# Finding a suitable mean nearest-neighbour distance among crystals of space group Cm

Among 12 crystals of space group Cm, we search for one whose mean nearest-neighbour distance equals 2.440 Å to within 0.030 Å. Each candidate is calculated in turn with PET-OMAD-S in UPET 0.3.1.

Each candidate's mean atomic mass, known beforehand, appears in the table below.

<table>
<tr><th>candidate</th><th>mean atomic mass (u)</th></tr>
<tr><td>Si8GeSn3</td><td>54.5</td></tr>
<tr><td>Mg5HgSe2S4</td><td>50.7</td></tr>
<tr><td>MgCdTe2</td><td>98.0</td></tr>
<tr><td>Si3Ge6SnPb2</td><td>87.8</td></tr>
<tr><td>Y2AlGa2N5</td><td>41.4</td></tr>
<tr><td>Al2GaSb3</td><td>81.5</td></tr>
<tr><td>Al3Ga2Sb3As2</td><td>73.6</td></tr>
<tr><td>K4Sb3Br3</td><td>76.1</td></tr>
<tr><td>YSc2AlGaIn3N8</td><td>45.8</td></tr>
<tr><td>AlGa2InSb4</td><td>96.0</td></tr>
<tr><td>Mg2Be4PN3</td><td>15.8</td></tr>
<tr><td>AlGa3In2P6</td><td>54.3</td></tr>
</table>

Within crystals of space group Cm, earlier results link a higher mean atomic mass to a larger mean nearest-neighbour distance in most cases, which offers a guide for the search. The first candidate is K4Sb3Br3, and its mean nearest-neighbour distance comes out as 3.053 Å. As the value is too high, the next candidate should have a lower mean atomic mass. For Y2AlGa2N5, with 41.4 u, the calculation gives 2.013 Å. The last two results, joined by a straight line, point to a mean atomic mass of about 55.6 u. We take Si8GeSn3, whose mean atomic mass of 54.5 u is closest, and obtain 2.421 Å. The search thus ends with this crystal, which matches the target of 2.440 Å within the tolerance. In total it took three runs.